One at a time, 11 crystals of space group Pmmm are calculated with PET-OMat-S in UPET until one reaches a maximum zone-centre phonon frequency without LO shift of 258.4 cm⁻¹, within 7.0 cm⁻¹. The mean atomic mass is already known for every candidate:

| candidate | mean atomic mass (u) |
|---|---|
| Hf2TiNbSi4 | 76.26 |
| Fe3Co3Ni2 | 57.72 |
| MnFeNiPd | 68.97 |
| PtRu5 | 116.74 |
| ZrNbMo2Si4 | 61.05 |
| Mn3Co3Ni2N2 | 48.70 |
| Co2PdPt | 104.84 |
| AlCo2Pt | 84.98 |
| MnFe3Co2Pt2 | 91.31 |
| TiAlCoRh | 59.17 |
| Fe3CoNi8 | 58.00 |

The choice draws on earlier results for crystals of space group Pmmm: there, a higher mean atomic mass usually comes with a lower maximum zone-centre phonon frequency without LO shift.

First calculated is PtRu5: 219.1 cm⁻¹. The value falls short of the target, which points to a lower mean atomic mass. MnFe3Co2Pt2, with 91.31 u, gives 252.4 cm⁻¹. This crystal is the one sought, and the search ends.